### A crystal with a chosen band gap among crystals of space group P2/m

Using PBE+D3 in CP2K, the band gap was calculated for one candidate at a time, to find which of 8 crystals of space group P2/m reaches 3.7 eV, within 0.1 eV. The table lists the formation energy of the candidates, as obtained in earlier calculations.

\begin{tabular}{lr}
\hline
candidate & formation energy (eV/atom) \\
\hline
GeSn3Te8 & -0.1092 \\
GeSn3Se8 & -0.2633 \\
LiGaH4O4 & -1.3882 \\
GeSn3S8 & -0.3613 \\
Al5Hg & 0.0916 \\
Al5Cd & 0.0614 \\
LiGaSeS & -0.9045 \\
CaMgCd2Cl8 & -1.7049 \\
\hline
\end{tabular}

The choice is guided by earlier results for crystals of space group P2/m. In these, crystals with a higher formation energy mostly have a smaller band gap. A first calculation for GeSn3S8 yields a band gap of 0.8 eV. Below the target, so the search turns to a lower formation energy. For CaMgCd2Cl8, with a formation energy of -1.7049 eV/atom, the result is 3.7 eV. That matches the target of 3.7 eV, and the search ends with this crystal.